The task is to find the biaxial strain in the (0001) plane for which the density of GaAlAs2 (P3m1) equals 4.227 g/cm³, allowing 0.010 g/cm³. Runs are done with PET-OMat-S in UPET. We are restricted to 0, +1.5, +3 and +4.5 %. Any other setting cannot be run.

First run at 0 %: 4.323 g/cm³.

As the value is too high and stretching a crystal usually lowers its density, the search moves to +3 %. This gives 4.121 g/cm³.

Drawing a straight line through the last two points puts the target near +1.4 %. The closest setting on offer is +1.5 %. Result: 4.221 g/cm³.

That meets the target of 4.227 g/cm³ within tolerance. No further runs needed.